The aim was to find which of 9 crystals that contain indium had a formation energy of −0.25 eV/atom, within 0.05 eV/atom. The formation energy was calculated for one candidate at a time with PBEsol in VASP 6.6.1. Earlier calculations had already given the volume per atom for every candidate, as shown in the following table.

```
candidate,volume per atom (Å³)
CrInAsO6 (P312),10.23
Al2GaInSb2As2 (Fmm2),27.09
Sc2InN3 (Immm),11.67
InNi2 (C2/m),13.53
InNiAuSn (P3m1),19.20
Sr2InTlCd4 (R-3m),25.76
ScGa2InN4 (Pm),12.99
Mg4AlIn3 (R-3m),22.05
In2BiSbS4 (C2/m),24.25
```

For crystals that contain indium, earlier results indicated that the formation energy is mostly higher where the volume per atom is larger. This was used to pick candidates.

1. Sc2InN3 was taken as the first candidate. Its formation energy was −1.30 eV/atom.
2. Being too low, this pointed to a crystal with a larger volume per atom. The choice was Sr2InTlCd4, with 25.76 Å³, and it gave −0.25 eV/atom.

This crystal satisfied the target within the tolerance, and no further candidates were checked.